**Finding the right band gap among crystals of space group R3**

Which of 15 crystals of space group R3 has a band gap of 4.061 eV, to within 0.050 eV? To find out, the band gap is calculated for one candidate at a time with G0W0@PBE in VASP 6.6.1. The crystal structures had already been relaxed with PBEsol before these calculations were made. The mean atomic mass of each candidate is already known, and is listed below.

| candidate | mean atomic mass (u) |
|---|---|
| Li2ZrMoO6 | 29.7 |
| Sc2GaInO6 | 37.0 |
| MgZnGeSnO6 | 37.7 |
| YGa2InO6 | 43.9 |
| LiNb2HO6 | 29.0 |
| ZnCdSn2O6 | 51.1 |
| Li2TaSbO6 | 41.3 |
| VCd2BO6 | 38.3 |
| NaLiTaNbO6 | 40.0 |
| HfZn2GeO6 | 47.8 |
| Li2NbAsO6 | 27.8 |
| LiTaNbAgO6 | 48.5 |
| Na2TaNbO6 | 41.6 |
| Sc2AlInO6 | 32.8 |
| LiTi2BiO6 | 40.8 |

The choice is guided by what earlier results show for crystals of space group R3: those with a higher mean atomic mass mostly have a smaller band gap. Beginning with Li2TaSbO6, we obtain a band gap of 4.917 eV. The last result is too high. Going to a higher mean atomic mass means ZnCdSn2O6, with 51.1 u, and its result is 2.555 eV. A straight line through the last two points suggests a mean atomic mass near 44.9 u. Of those left, YGa2InO6 (43.9 u) comes closest, and yields 4.047 eV. This is the crystal being sought, so the search ends here.